# Screening crystals of space group P6/mmm for a target maximum zone-centre phonon frequency without LO shift

Goal: find a crystal among 10 crystals of space group P6/mmm with a maximum zone-centre phonon frequency without LO shift of 696.1 cm⁻¹ ± 30.0 cm⁻¹. Each candidate gets its own PBEsol run in Quantum ESPRESSO. The table lists the volume per atom of each candidate, known from previous calculations.

```
candidate  volume per atom (Å³)
MnB2                        7.3
BaPd5                      18.8
Y2O3                       18.2
SrPt6B2                    16.4
NaZn2                      17.8
ZrTi2                      18.6
Li3P                       19.4
AlB2                        8.5
Li3N                       10.8
LaIr3Si2                   16.5
```

Past results on crystals of space group P6/mmm point one way. A larger volume per atom usually comes with a lower maximum zone-centre phonon frequency without LO shift, and that helps decide what to try.

Starting with Li3P, the calculated maximum zone-centre phonon frequency without LO shift is 540.8 cm⁻¹.

That's too low, so next is a crystal with a smaller volume per atom: LaIr3Si2, at 16.5 Å³. It gives 434.4 cm⁻¹.

Against the rule of thumb, LaIr3Si2 moved away from the target. Volume per atom is a guide, not the whole story. A crystal with a smaller volume per atom is required because the result lies below the target. Li3N, with a volume per atom of 10.8 Å³, is calculated next and gives 679.0 cm⁻¹.

This result fits, so this crystal is the answer and the search ends.